Calculations with PBE in the unnamed code are used to find at which pressure the shortest interatomic distance of ScAl3 (Cu3Au type) comes to 2.78 Å, within 0.01 Å. Only the settings -2, -1, 0, 0.9, 2.1, 4.5, 15, 22.5 and 30 GPa can be used.

The first run, at 0 GPa, gives 2.90 Å.

So far the value is too high. We know that pressure usually brings the atoms closer together. The search therefore moves to 15 GPa and obtains 2.78 Å.

The result meets the target of 2.78 Å within the tolerance. The search ends after two runs.